Which of 11 films with (001) faces has an ionisation energy of 6.08 eV, within 0.20 eV? We calculate the ionisation energy with PBE in VASP, one candidate after another.

For each candidate, the mean nearest-neighbour distance is already known from earlier calculations:

```
candidate       crystal structure    film  mean nearest-neighbour distance (Å)
Na2InCuP2(001)              P-4m2  14.2 Å                                 2.74
ZrTiO4(001)                  P2/c   7.7 Å                                 1.93
HfSiO4(001)                I4_1/a  10.5 Å                                 1.74
SnS2(001)                   Fd-3m   7.9 Å                                 2.54
SnSe2(001)                  Fd-3m  11.1 Å                                 2.69
ScAlO3(001)                  Pnma   9.9 Å                                 1.93
Ba2HfO4(001)               I4/mmm  20.3 Å                                 2.28
TaAlO4(001)                  C2/m   6.2 Å                                 1.88
Mg3Zn2O5(001)                Immm  22.7 Å                                 2.10
SnO2(001)                    Pa-3   5.2 Å                                 2.03
ScN(001)                rock salt   6.8 Å                                 2.20
```

Earlier results establish a rule that holds for films with (001) faces: as the mean nearest-neighbour distance rises, the ionisation energy mostly falls. This rule steers the search.

We calculate Na2InCuP2(001) first and obtain 2.22 eV.

The result is too low. A smaller mean nearest-neighbour distance points to ZrTiO4(001), with 1.93 Å, and the calculation gives 6.20 eV.

The value lies within the tolerance, so this is the crystal in question and no further candidates need checking.